# Screening crystals of space group P-4m2 by effective hole mass

Which of 12 crystals of space group P-4m2 has an effective hole mass of 1.370 mₑ, within 0.050 mₑ? We calculated the effective hole mass for one candidate at a time with LDA in SIESTA.

The band gap of each candidate is already known from earlier calculations:

| candidate | band gap (eV) |
|---|---|
| Sc2AlInN4 | 1.9 |
| GePbC2 | 0.7 |
| Cd2TeSe | 0.5 |
| CdPbS2 | 1.0 |
| Si7Ge | 0.4 |
| Ti2Pt2SiGe | 0.9 |
| B2PN | 0.4 |
| Al2SbAs | 0.7 |
| CdZnS2 | 1.5 |
| ZnCdSe2 | 0.8 |
| ZrGe3O8 | 1.1 |
| Al3AgAs2Se2 | 1.1 |

Among earlier results for crystals of space group P-4m2, those with a larger band gap mostly have a larger effective hole mass, which guides the choice here.

The first candidate is GePbC2, with an effective hole mass of 0.169 mₑ.

Too low. A larger band gap should help, so ZrGe3O8 (1.1 eV) comes next, giving 1.337 mₑ.

That identifies the crystal sought, and no further candidates are needed.